**Finding the biaxial strain in the (001) plane that gives FeNi2 (I4/mmm) a target volume per atom**

Goal: a volume per atom of 10.60 Å³ (tolerance 0.01 Å³) for FeNi2 (I4/mmm), by adjusting the biaxial strain in the (001) plane. Method: EAM in LAMMPS 22 Jul 2025. The available settings are limited to 0, +0.8, +1.6 and +2.4 %, and I have no runs at any other value.

The first run, at +2.4 %, gave 10.65 Å³.

The last value was too high. Because stretching a crystal usually gives it more volume, I chose +1.6 % for the next run, and it gave 10.60 Å³.

The result lies within the tolerance of the target, so no further runs are needed.